For NiSe (NiAs type), the in-plane stress should come to −4.3 GPa, within 0.4 GPa, and the task is to find the biaxial strain in the (0001) plane that does this. Calculations are made with PBEsol in VASP. The calculations can be set up at -2, -1, +1 and +2 %, and at no other settings.

At +2 % the result is 4.1 GPa. The value so far is too high. Since more stretching needs more tensile stress, the next run moves to −1 %, which gives −2.2 GPa. From the last two runs, a linear estimate gives −2.0 %. The closest setting available is −2 %, and it gives −4.4 GPa. With this result inside the tolerance, the search is complete after three runs.